# Tuning the Fermi velocity of NbCrN2 (P4/mmm) by strain along [001] under uniaxial stress

The question is at which strain along [001] under uniaxial stress the Fermi velocity of NbCrN2 (P4/mmm) reaches 6.21 ×10⁵ m/s, within 0.01 ×10⁵ m/s. I answer it with PBE calculations in GPAW. The crystal structures were relaxed beforehand with PBEsol. My calculations are restricted to the settings -0.8, 0, +0.8 and +1.6 %, so I cannot evaluate any value in between.

I begin with a run at 0 % and obtain 6.13 ×10⁵ m/s.

With the value below the target and only one run done, I probe at -0.8 %. The result is 6.21 ×10⁵ m/s. This is close enough to 6.21 ×10⁵ m/s, so no further run is needed.